In this exercise we look among 8 crystals of space group Pnnm for one with a shear modulus of 137.26 GPa, within 2.00 GPa. The shear modulus is calculated for one candidate at a time with r2SCAN in the unnamed plane-wave code. Earlier calculations already give the volume per atom for each candidate, as listed in the following table.

| candidate | volume per atom (Å³) |
|---|---|
| PtGe2 | 17.70 |
| PtSi2 | 15.98 |
| FeAs2 | 15.00 |
| FeTe2 | 21.19 |
| OsAs2 | 17.06 |
| RuAs2 | 16.86 |
| FeSe2 | 16.45 |
| FeS2 | 13.48 |

Since earlier results for crystals of space group Pnnm show that those with a larger volume per atom mostly have a lower shear modulus, we let the volume per atom guide our choice. As a first candidate we take FeAs2, which gives 127.00 GPa. Too low. A crystal with a smaller volume per atom should bring us closer, so we try FeS2 with 13.48 Å³, which gives 136.28 GPa. This matches the target of 137.26 GPa, so the search stops after two runs.